We seek the pressure at which Al3B5N8 (Pmm2) has a volume per atom of 9.1 Å³, within 0.1 Å³. The answer comes from rev-vdW-DF2 calculations in VASP. The available settings are 0, 1.5, 3 and 6 GPa. No others can be used.

At 0 GPa, the first run yields 10.3 Å³.

The value so far is too high. It is known that pressure lowers the volume per atom. The next run therefore used 1.5 GPa and gave 9.9 Å³.

The step helped but was too small. Going on to 3 GPa gives 9.6 Å³.

By a linear estimate from the last two runs, the target lies near 5.5 GPa. The closest setting is 6 GPa. Its result is 9.2 Å³.

The result lies within the tolerance. No further runs are needed.